Finding the share of Cl replaced by F at which Na4TlBrCl4 (R-3m) reaches a given band gap

Using HSE06@PBE in GPAW 26.7.0, we search for the share of Cl replaced by F at which the band gap of Na4TlBrCl4 (R-3m) lies within 0.060 eV of 4.137 eV. We start from structures that had already been relaxed with PBEsol. In this exercise the calculations can be carried out only at the settings 0, 12.5, 62.5, 87.5 and 100 %, so the answer must be chosen from among these values.

A first calculation at 100 % yields 1.558 eV. With the first setting taken from one end of the range, the value it gives is too low, and so the search can only continue in one direction. Moving on to 87.5 %, we obtain 1.610 eV. The value moved the right way, though not far enough. A run further on, at 62.5 %, gives 2.530 eV. From a linear estimate through the last two runs, the target should lie near 19 %. The closest setting on offer is 12.5 %, which gives 4.171 eV. The result lies within the tolerance, and the search for 4.137 eV is complete after four runs.